### Screening crystals that contain tantalum for a target mean nearest-neighbour distance

Task: find which of 13 crystals that contain tantalum has a mean nearest-neighbour distance of 2.650 Å, within 0.030 Å. Mean nearest-neighbour distance is calculated one candidate at a time with r2SCAN in the unnamed code. Mean atomic mass is already known for each candidate:

```
candidate	mean atomic mass (u)
TaNb2N3 (Immm)	68.13
Ta3Co2Cu (P4/mmm)	120.71
TaVC2 (P-3m1)	63.98
TaNO (P2_1/c)	70.32
TaCoCu (Imma)	101.14
TiTa2C3 (I4/mmm)	74.30
TaSn2BiO6 (P4/mmm)	72.33
Ta6Al7 (R-3m)	98.04
TaSiC2 (P6_3mc)	58.26
Ta2VN3 (P-62m)	75.81
ZrTa5C6 (P-3m1)	89.00
HfTi2TaSi4 (Pmm2)	70.94
TiTa3C4 (Pm-3m)	79.85
```

Among crystals that contain tantalum, a higher mean atomic mass has mostly gone with a larger mean nearest-neighbour distance in earlier results. The search uses this to choose candidates.

The search starts with TiTa2C3: mean nearest-neighbour distance is 2.173 Å. To raise the value, TaCoCu (mean atomic mass 101.14 u, so higher) is tried: 2.509 Å. The result is below target. Next is Ta3Co2Cu, with a higher mean atomic mass of 120.71 u, giving 2.664 Å. With this result inside the tolerance, this crystal is the answer. The search ends.